For ZrMoN2 (P-6m2), the biaxial strain in the (10-10) plane is varied until the strain normal to the plane reaches 1.0 % within 0.2 %, with each run calculated by PBEsol in VASP. The choice is limited to -2, -1, +1 and +2 %, because runs were possible only at these settings.

The first run, at −2 %, gives 1.8 %. Up to this point the value was too high. It is known that a crystal that is stretched in a plane usually gets thinner across it, so the search moved to −1 % and obtained 0.9 %.

This is within the tolerance, so the search ended after two runs. Exactly 1.0 % would lie at about −1.11 %, based on interpolation between the runs.